### Identifying a crystal with a specified density of states near the Fermi level among crystals of three elements

Which of 13 crystals of three elements has a density of states near the Fermi level of 0.309 states/eV per atom, to within 0.020 states/eV per atom? To answer this, candidates are calculated one after another with RPBE, using Elk. Prior to these calculations, the crystal structures had been relaxed with PBE. The search can draw on the mean atomic mass, which is known for each candidate and listed below.

```json
[
  {"candidate": "PdPtW6", "structure": "P4/mmm", "mean atomic mass (u)": 175.6},
  {"candidate": "Zn2SeS", "structure": "R-3m", "mean atomic mass (u)": 60.4},
  {"candidate": "Hg2SeS", "structure": "R-3m", "mean atomic mass (u)": 128.1},
  {"candidate": "Zn2AgAu", "structure": "Heusler", "mean atomic mass (u)": 108.9},
  {"candidate": "CoNiSi2", "structure": "Pmn2_1", "mean atomic mass (u)": 43.4},
  {"candidate": "ZnBi3N", "structure": "Pm-3m", "mean atomic mass (u)": 141.3},
  {"candidate": "KInPt", "structure": "half-Heusler", "mean atomic mass (u)": 116.3},
  {"candidate": "Cd2AgAu", "structure": "Heusler", "mean atomic mass (u)": 132.4},
  {"candidate": "TiWGe2", "structure": "Pmm2", "mean atomic mass (u)": 94.2},
  {"candidate": "Zr3NbN4", "structure": "Cmmm", "mean atomic mass (u)": 52.8},
  {"candidate": "CaCuO2", "structure": "P4/mmm", "mean atomic mass (u)": 33.9},
  {"candidate": "Ru2SiGe", "structure": "Heusler", "mean atomic mass (u)": 75.7},
  {"candidate": "TaWGe2", "structure": "R-3m", "mean atomic mass (u)": 127.5}
]
```

The choice among the candidates draws on earlier results for crystals of three elements, in which those with a higher mean atomic mass mostly also have a higher density of states near the Fermi level.

The first candidate is KInPt, whose density of states near the Fermi level comes out as 0.465 states/eV per atom. The result lies above the target. Accordingly, TiWGe2 was selected, whose mean atomic mass of 94.2 u is lower. Its calculation yielded 0.427 states/eV per atom. Since the value exceeds the target, the next candidate was chosen with a lower mean atomic mass. This is Ru2SiGe, at 75.7 u, and the result was 0.186 states/eV per atom. The search has concluded without a match. On the basis of the results so far and the rule that guided the search, the wanted crystal should have a mean atomic mass between 75.7 u and 94.2 u, but none of the untried candidates falls in that interval. The closest result was that of TiWGe2, at 0.427 states/eV per atom.